The aim is to find the biaxial strain in the (001) plane that gives YSc5InN7 (Cm) a strain normal to the plane of 1.0 %, within 0.1 %. This is worked out with a series of calculations using PET-OMAD-S in UPET 0.3.1. Runs are possible at -2, -1, +1 and +2 %, and at no other settings.

The search opens at -2 %, with a result of 1.2 %.

Physics gives a clear hint here, since a crystal that is stretched in a plane usually gets thinner across it. As the value so far is too high, the next step is -1 %, which yields 0.6 %. The search ends without a match. Settings -2 % and -1 % sit next to each other and bracket the target of 1.0 %, but both results miss it by more than the tolerance. Of the two, -2 % comes closer, with 1.2 %. Drawing a straight line between them puts the target at roughly -1.7 %.